### Matching a target band gap within crystals that contain selenium

We screened 10 crystals that contain selenium for a band gap of 1.028 eV, within 0.020 eV, by calculating one candidate at a time with PBE+D3 in CP2K. Prior to these calculations, the structures were relaxed with r2SCAN+D3(BJ). The following table contains the mean atomic mass of all candidates, which was known in advance.

| candidate | mean atomic mass (u) |
|---|---|
| Ga2In2TeSe3 (P3m1) | 91.7 |
| In2SeS (Pm) | 85.2 |
| SnSeS (Pm) | 76.6 |
| Sn3Se4S2 (P3m1) | 81.8 |
| Ga4In2SeS5 (Cm) | 62.3 |
| Sn2SeS3 (Cm) | 68.8 |
| Al4Se3S (P3m1) | 47.1 |
| Al2Ga6Te3Se3S2 (Pm) | 72.3 |
| InSe (C2/m) | 96.9 |
| Ga4TeSe3 (P2/m) | 80.4 |

The selection relied on a trend observed earlier for crystals that contain selenium: where the mean atomic mass was higher, the band gap was mostly smaller.

1. First, 0.982 eV was obtained for InSe.
2. This result was too low, so a crystal with a lower mean atomic mass was taken next: Ga2In2TeSe3, with 91.7 u, gave 0.286 eV.
3. Contrary to the guiding tendency, the result for Ga2In2TeSe3 moved away from the target. Factors other than the mean atomic mass evidently played a role, and the search continued. To raise the result, we selected Ga4In2SeS5, whose mean atomic mass of 62.3 u was lower, and obtained 1.028 eV.

This crystal was therefore identified as the one sought, and the search ended after three runs.